Worked example: searching crystals of four elements for a given effective electron mass

Problem: which of 11 crystals of four elements has an effective electron mass of 1.2 mₑ, within 0.1 mₑ? The effective electron mass is calculated for one candidate at a time with mBJ in VASP 6.6.1. All geometries come from an earlier relaxation with PBE.

Here are the candidates together with their band gap, taken from earlier calculations.

\begin{tabular}{lr}
\hline
candidate & band gap (eV) \\
\hline
Ti2SiSnO8 (I-4m2) & 2.87 \\
LaYMgO4 (I4mm) & 4.15 \\
CdHg4Se4S (Imm2) & 0.36 \\
HfCd2SnO6 (R3) & 3.18 \\
CaZnCd2O4 (Cm) & 2.45 \\
LaMgScO4 (I4mm) & 3.83 \\
Cs4GaB3Se12 (P1) & 2.36 \\
CsLi6BiO6 (R-3m) & 2.43 \\
LuAl2BiO6 (R3) & 3.99 \\
Mg2HgAsP (P3m1) & 0.36 \\
AlGa2SbP2 (P3m1) & 0.48 \\
\hline
\end{tabular}

For crystals of four elements, a larger band gap mostly goes with a larger effective electron mass, as earlier results show. We use this to choose.

The first candidate is HfCd2SnO6, whose effective electron mass comes out as 0.4 mₑ. Too low, then. Next is LuAl2BiO6, whose band gap of 3.99 eV is larger, and it yields 0.5 mₑ. To bring the value up, the next candidate has a larger band gap: LaYMgO4 (4.15 eV). It returns 1.2 mₑ. Since this crystal meets the target, the search is complete after three runs.